At which strain along [110] under uniaxial stress does the transverse strain of SrC2 (I4/mmm) come to -0.28 %, within 0.03 %? We answer this with PBE runs in VASP. The setup allows runs at -2, -1, +1 and +2 % and at no other settings.

We begin with -2 %, which yields 0.29 %. The current value is too high. Because a crystal that is stretched in one direction usually shrinks across it, the search continues with -1 % and gets 0.14 %. We fit a straight line to the last two runs, which hits the target near +1.8 %. The run at +2 %, closest to that, gives -0.27 %. The result falls within the tolerance, and the search ends.